Target: an effective hole mass of 0.509 mₑ for SiC (R3m), with a tolerance of 0.010 mₑ. We vary the biaxial strain in the (0001) plane and calculate each case with PBEsol in VASP 6.6.1. Any run has to use one of -1.5, -0.75, 0, +0.75 and +1.5 %. Settings in between are not available.

Run one, at 0 %: 0.615 mₑ. Too high, and with a single point the direction is unclear. A second run at +0.75 % gives 0.612 mₑ. Good direction, not there yet. Going further to +1.5 % gives 0.505 mₑ. That meets the target: +1.5 %, with 0.505 mₑ, after three runs. An interpolation between the runs puts the exact target, 0.509 mₑ, near +1.472 %.